### Finding the strain along [111] under uniaxial stress that gives MgSe (rock salt) the volume per atom we want

We now use VASP and PBEsol to find out at what strain along [111] under uniaxial stress the volume per atom of MgSe (rock salt) comes to 19.99 Å³, allowing a tolerance of 0.02 Å³. You cannot pick any setting you like, though. A run can be carried out at -3, -2, -1 and 0 % only.

At −1 %, the first run comes out at 20.10 Å³. So far the value is too high. Since stretching a crystal usually gives it more volume, the next setting to try is −2 %, which gives 20.00 Å³. This is near enough to 19.99 Å³, so we stop after two runs.